This section searches 10 chlorine-doped crystals for one with a substitution energy of 1.53 eV to within 0.08 eV, calculating the substitution energy of each candidate in turn with PBE in VASP. Values of the change in volume per atom from earlier calculations are given for each candidate in the table below.

```
candidate    crystal structure                                                                  defect  change in volume (%)
Mg2SeS                   F-43m                                              Cl-doped, cell of 32 atoms                   1.8
Pd3PtTe4Se4               P3m1                                              Cl-doped, cell of 36 atoms                   0.7
Hf2S                      Cmcm  Cl-doped, −0.75% biaxial strain in the (11-20) plane, cell of 24 atoms                  -0.1
ScS                       R-3m       Cl-doped, +3% biaxial strain in the (111) plane, cell of 32 atoms                   0.5
Cs2ZnBr4                  Pnma                                              Cl-doped, cell of 28 atoms                  -0.7
Zn3SeS2                     Cm                                              Cl-doped, cell of 36 atoms                   1.3
Mg2TeS                      Cm   Cl-doped, +2.4% biaxial strain in the (11-20) plane, cell of 32 atoms                  -0.2
Be3CuO4                   Amm2                                              Cl-doped, cell of 32 atoms                   5.2
AgBiS                     Pnma                                              Cl-doped, cell of 24 atoms                   1.7
TiN                  rock salt                                              Cl-doped, cell of 32 atoms                   4.2
```

For chlorine-doped crystals, earlier results indicate that the substitution energy is mostly higher when the change in volume per atom is larger. This is used to select candidates. The first candidate is Cl-doped Be3CuO4. Its substitution energy comes out as 1.84 eV. Above target, so the next choice is Cl-doped TiN, with a smaller change in volume per atom of 4.2 %. It yields 3.86 eV. With Cl-doped TiN, the result moved away from the target instead of toward it. The change in volume per atom alone does not decide, and the search is continued. Since the result exceeds the target, the search turns to Cl-doped Pd3PtTe4Se4, whose change in volume per atom is smaller, at 0.7 %. Its result is -0.15 eV. A straight line through the last two results puts the target at a change in volume per atom of about 2.2 %. Of the remaining candidates, Cl-doped Mg2SeS comes nearest (1.8 %). It gives 1.51 eV. With a deviation from 1.53 eV inside the tolerance, this crystal is the one sought.